We look for a crystal with a longitudinal speed of sound of 3.86 km/s, within 0.06 km/s, among 14 crystals that contain tellurium. Each candidate is calculated separately with PET-MAD-S 1.6, using UPET. For each candidate, the volume per atom has been computed before. The following table lists these values.

| candidate | volume per atom (Å³) |
|---|---|
| Zn5TeSe2S2 (I-4m2) | 22.48 |
| YAg2Te2F (Cmmm) | 26.25 |
| KTlTe (Pnma) | 37.93 |
| Hf2Te2H3F (Fmmm) | 22.09 |
| Mg3ZnTe3Se (R3m) | 30.50 |
| ZnCd3TeSe2S (Pm) | 27.69 |
| Mg5TeS4 (I-4m2) | 24.60 |
| In4TeS3 (P2_1) | 27.10 |
| CdCu2SiTe4 (Aem2) | 28.34 |
| MgTe (rock salt) | 26.37 |
| Ge6TeSe5 (C2/m) | 23.74 |
| MgZn4Te5 (I-4m2) | 29.48 |
| CdCu2SnTe4 (Aem2) | 30.45 |
| GeSn2Te2Se (P-3m1) | 28.80 |

Previous work on crystals that contain tellurium indicates that a larger volume per atom usually accompanies a lower longitudinal speed of sound. This relation helps decide which candidate to try next.

The search starts with Mg5TeS4. Its calculated longitudinal speed of sound is 5.60 km/s.

To bring the value down toward the target, we move to a larger volume per atom with Mg3ZnTe3Se, whose volume per atom is 30.50 Å³. Its result is 3.85 km/s.

The result falls within the tolerance, so this crystal is the one sought, found after two runs.